### What biaxial strain in its plane gives HfTeS (single layer) the mean nearest-neighbour distance we are after

At what biaxial strain in its plane does the mean nearest-neighbour distance of HfTeS (single layer) reach 2.6655 Å, to within 0.0008 Å? Calculations with PBE in CP2K 2026.2 answer the question. Any answer has to come from a short list, since runs are available at 0, +0.5, +1 and +2 % and nowhere in between.

Starting at 0 %, we obtain 2.6638 Å.
Because stretching a crystal usually moves its atoms apart, a value that is too low points towards +1 %. Running that setting yields 2.6724 Å.
Since the results at 0 % and +1 % bracket the target, we try +0.5 %, which sits between them, and obtain 2.6679 Å.
The target of 2.6655 Å falls in the gap between two neighbouring settings, 0 % and +0.5 %, and neither result is within the tolerance. The search therefore stops with 0 % as the closest, at 2.6638 Å. Drawing a straight line between the two results suggests the target would be met at about +0.21 %.